# Picking a crystal from point defects in crystals that contain aluminium by its maximum gap near the Fermi level

Among 11 point defects in crystals that contain aluminium, the search looks for one whose maximum gap near the Fermi level comes to 3.84 eV, give or take 0.10 eV, calculating candidates one by one with PBEsol in the unnamed code. The table below gathers the change in volume per atom of each candidate, taken from earlier calculations.

| candidate | crystal structure | defect | change in volume (%) |
|---|---|---|---|
| AlN | wurtzite | Cl-doped, cell of 72 atoms | 2.39 |
| AlGaCu2S4 | I-42m | As-doped, cell of 32 atoms | 1.06 |
| AlGa2In3N6 | P3m1 | Cd-doped, cell of 36 atoms | 1.79 |
| Al5Ga2Sb2As5 | R3m | Be-doped, cell of 42 atoms | -1.55 |
| TiAl2O5 | Cmcm | Cd-doped, cell of 48 atoms | 3.17 |
| Al4As3P | Amm2 | Te-doped, cell of 64 atoms | 0.86 |
| YAlO3 | Pnma | Sn-doped, cell of 40 atoms | 4.94 |
| AlGaIn2N4 | P2_1 | Zn-doped, cell of 32 atoms | 0.28 |
| MgAl2O4 | spinel | Se-doped, cell of 56 atoms | 2.67 |
| Sc2AlInO6 | R3 | Sn-doped, cell of 40 atoms | 1.16 |
| Al4Ga2As3P3 | P3m1 | Zn-doped, cell of 48 atoms | -0.20 |

For point defects in crystals that contain aluminium, previous calculations show that those with a larger change in volume per atom usually also have a larger maximum gap near the Fermi level, and the search makes use of this trend. To start with, Se-doped MgAl2O4 is calculated and gives 3.70 eV. Being too low, the result points towards a larger change in volume per atom, so Cd-doped TiAl2O5 is tried next. Its change in volume per atom is 3.17 %, and it yields 2.62 eV. With Cd-doped TiAl2O5, the value went the wrong way, which shows that the change in volume per atom is not the only thing that matters. Even so, the search carries on. Since the value is below the target, the search moves to a crystal with a larger change in volume per atom, namely Sn-doped YAlO3 (4.94 %), which gives 3.83 eV. That is within the tolerance, so this crystal is the one the search was looking for, found after three runs.